### Finding a given effective hole mass among crystals that contain germanium

The target is an effective hole mass of 1.5 mₑ, within 0.1 mₑ, among 14 crystals that contain germanium. Each candidate's effective hole mass is calculated in turn with r2SCAN in GPAW.

Previous calculations provide the band gap for all candidates, as follows:

| candidate | band gap (eV) |
|---|---|
| Be2SiGeP4 (I-4) | 1.1 |
| Mg2Ge3O8 (C2/m) | 4.1 |
| AlGeP (P3m1) | 1.0 |
| SiGeSn2O8 (Cmmm) | 2.3 |
| CaMgGe (half-Heusler) | 0.9 |
| CsGeIBr2 (P4/mmm) | 0.5 |
| MnCu2GeS4 (Pmn2_1) | 0.8 |
| SiGe3 (R3m) | 0.6 |
| MgCdGePbO6 (R3) | 1.0 |
| ZrHf2GeO8 (Cmmm) | 3.0 |
| SiGe3O8 (Cmmm) | 3.1 |
| Ge5Te4S (Cm) | 0.6 |
| Sc2ZnGeO6 (P-6m2) | 0.5 |
| Si3Ge2Sn (P3m1) | 0.5 |

The choice of candidates rests on earlier results for crystals that contain germanium: those with a larger band gap mostly have a larger effective hole mass.

I started with CaMgGe. Its effective hole mass comes out as 1.0 mₑ. Since the value is too low, the next choice is Be2SiGeP4, whose band gap is larger at 1.1 eV. The result is 0.3 mₑ. Contrary to expectation from band gap, the result for Be2SiGeP4 lies further from the target. The search continues with another candidate. Since the value is too low, the next choice is ZrHf2GeO8, whose band gap is larger at 3.0 eV. The result is 2.1 mₑ. The last two results give a linear estimate of about 2.4 eV for the band gap. Among the remaining candidates, SiGeSn2O8 is nearest at 2.3 eV. It gives 1.4 mₑ. That meets the target of 1.5 mₑ, and the search stops after four runs.